At which biaxial strain in the (100) plane does the mean nearest-neighbour distance of NbWS4 (Cm) reach 2.4115 Å, within 0.0010 Å? This section answers the question with PBE+D3(BJ) calculations in VASP. Calculations are available at -2.4, -1.2, 0, +1.2 and +2.4 % and at no other settings.

We start at +2.4 %. This gives 2.4308 Å. To correct a value that is too high, we use the fact that stretching a crystal usually moves its atoms apart. This leads to +1.2 %, and the run gives 2.4238 Å. A linear estimate from the last two runs puts the target near −0.9 %. The nearest setting we can use is −1.2 %. It gives 2.4111 Å. That is close enough to 2.4115 Å, and no further runs are needed.

All runs described so far are summarised below, in the order in which they were performed.

| strain (%) | mean nearest-neighbour distance (Å) |
|---|---|
| 2.4 | 2.4308 |
| 1.2 | 2.4238 |
| −1.2 | 2.4111 |